**Finding a crystal with a set ionisation energy among films that contain zinc**

Task: among 14 films that contain zinc, find one with an ionisation energy of 5.85 eV ± 0.07 eV. Each candidate is calculated separately with PBE in SIESTA. The mean nearest-neighbour distance of each candidate is known from earlier calculations:

| candidate | crystal structure | film | mean nearest-neighbour distance (Å) |
|---|---|---|---|
| Zn4CdTe5(100) | I-4m2 | 4.4 Å | 2.646 |
| MgZnHgS3(11-20) | P3m1 | 6.0 Å | 2.404 |
| ZnSnO3(100) | C2/m | 12.6 Å | 1.992 |
| CdZnS2(11-20) | R3m | 7.9 Å | 2.382 |
| ZnSnSbAs(110) | – | 9 Å, As at the surface | 2.618 |
| BaZn2As2(101) | I4/mmm | 3.9 Å | 2.652 |
| ZnO(11-20) | wurtzite | 4.9 Å | 1.929 |
| ZnSnSb2(110) | – | 9 Å, Sb at the surface | 2.726 |
| MgZn2O3(100) | C2 | 4.8 Å | 1.930 |
| Zn2SeS(11-20) | R3m | 5.9 Å | 2.367 |
| Ta2ZnO6(001) | C2 | 5.8 Å | 1.865 |
| Zn4Se3S(10-10) | – | 14 Å, S at the surface | 2.403 |
| ZnTe(10-10) | wurtzite | 7.5 Å | 2.642 |
| ZnSnSbP(110) | – | 9 Å, P at the surface | 2.549 |

Among films that contain zinc, a larger mean nearest-neighbour distance has mostly gone with a lower ionisation energy in earlier results, and the search uses this.

We start with ZnSnSbAs(110) and obtain 4.59 eV.

The result is below the target. We move to a smaller mean nearest-neighbour distance and take ZnSnO3(100) (1.992 Å), which gives 6.14 eV.

The value exceeds the target, so the next candidate has a larger mean nearest-neighbour distance. Zn2SeS(11-20), at 2.367 Å, gives 5.93 eV.

A straight line through the last two results puts the target at a mean nearest-neighbour distance of about 2.510 Å. Nearest among the rest is ZnSnSbP(110) (2.549 Å), which gives 4.74 eV.

From the last two results, a linear estimate puts the target near a mean nearest-neighbour distance of 2.379 Å. The next candidate is therefore CdZnS2(11-20), with 2.382 Å. It gives 5.99 eV.

Linear estimate: mean nearest-neighbour distance ≈ 2.401 Å. Closest remaining candidate: Zn4Se3S(10-10), at 2.403 Å. Result: 5.82 eV.

The crystal fits the target 5.85 eV. The search is finished.